Adjusting thickness of a film with (0001) faces to reach a target mean nearest-neighbour distance in Cu (hcp)

For Cu (hcp), the thickness of a film with (0001) faces is sought at which the mean nearest-neighbour distance equals 2.5042 Å to within 0.0005 Å. The calculations employ PET-OMAD-S and were run in UPET. Only the settings 4.2, 8.3, 12.5 and 16.6 Å are open to calculation in the present work.

The initial run was made at 12.5 Å and produced 2.5147 Å. To determine the direction of change, given that the value is too high, a second run was made at 8.3 Å. It produced 2.5117 Å.

The direction of the last step was correct, but its size was not sufficient. Proceeding further to 4.2 Å gave 2.5044 Å. The tolerance is met, and the search is accordingly closed.